Target: a mean nearest-neighbour distance of 2.7628 Å, within 0.0200 Å, among 12 crystals of space group I4/mmm. Candidates are run one by one with PBEsol in VASP 6.6.1.

The table gives the known mean atomic mass for every candidate.

| candidate | mean atomic mass (u) |
|---|---|
| BaNi2P2 | 63.33 |
| Zr2Hf2CN3 | 74.18 |
| Sc2Al2As3N | 47.83 |
| NiSi2 | 38.29 |
| Zn4PbSe5 | 86.36 |
| Nb4WMo3 | 105.41 |
| InSn3 | 117.74 |
| SrLi2Nb2S7 | 42.64 |
| SrPd2Sb2 | 108.80 |
| IrRe3 | 187.71 |
| Mg3Br4F2 | 47.84 |
| Sr3Ti2O7 | 39.22 |

Among crystals of space group I4/mmm, a higher mean atomic mass has mostly gone with a larger mean nearest-neighbour distance in earlier results, and the choice follows this.

Sr3Ti2O7 is run first and yields 2.1029 Å.

Too low, so next is InSn3, with its higher mean atomic mass (117.74 u). It comes out at 3.2805 Å.

The last two results, on a straight line, call for a mean atomic mass near 83.22 u. Zn4PbSe5 comes closest with 86.36 u and gives 2.5927 Å.

A linear estimate gives a mean atomic mass of about 94.12 u. The closest remaining candidate is Nb4WMo3, at 105.41 u, with 2.7653 Å.

That matches the target of 2.7628 Å, so this is the crystal sought. The search ends after four runs.